The biaxial strain in the (110) plane at which the minimum direct gap of SrHfO3 (P4/mbm) reaches 6.21 eV, within 0.01 eV, is determined from PBE0@PBE calculations performed with GPAW. All calculations were carried out on structures previously relaxed with PBEsol. Only the settings -4.5, -3, -1.5 and 0 % were accessible to the calculations.

A value of 6.37 eV results from the initial calculation at 0 %. The value from the first run at an extreme setting was found to be too high, which left settings on one side only. -1.5 % was taken next and gave 6.30 eV. From a straight line through the two most recent results, the target is expected at about -3.4 %. At -3 %, the nearest available setting, 6.21 eV is obtained. The result falls within the tolerance, and the search was terminated at this point.